Search among crystals of space group P-6m2 that contain tin by volume per atom

A volume per atom of 24.44 Å³, within 0.50 Å³, is the target for a search among 9 crystals of space group P-6m2 that contain tin. Each candidate is calculated in turn with PBE in GPAW. The mean atomic mass is already known for each candidate and is listed below.

| candidate | mean atomic mass (u) |
|---|---|
| SrSnP | 79 |
| In2AgSn2Sb | 116 |
| VSnH | 57 |
| YMn6Ge4Sn2 | 73 |
| Ti6GaSn | 59 |
| GaNi6Sn | 68 |
| Na2GeSnO4 | 38 |
| CdCu2Sn | 90 |
| Zr6GaSn | 92 |

Earlier results for crystals of space group P-6m2 that contain tin show that those with a higher mean atomic mass mostly have a larger volume per atom. For crystals of space group P-6m2 that contain tin, this is used to guide the choice.

The search starts with YMn6Ge4Sn2, which gives 15.71 Å³. As the last value lies below the target, In2AgSn2Sb, with a higher mean atomic mass of 116 u, follows. It yields 26.02 Å³. As the last value lies above the target, Zr6GaSn, with a lower mean atomic mass of 92 u, follows. It yields 21.52 Å³. From the results so far and the rule guiding the search, a mean atomic mass between 92 u and 116 u is indicated for the wanted crystal. No untried candidate falls in this range, and the search is ended after three runs. The closest result was obtained for In2AgSn2Sb, with 26.02 Å³.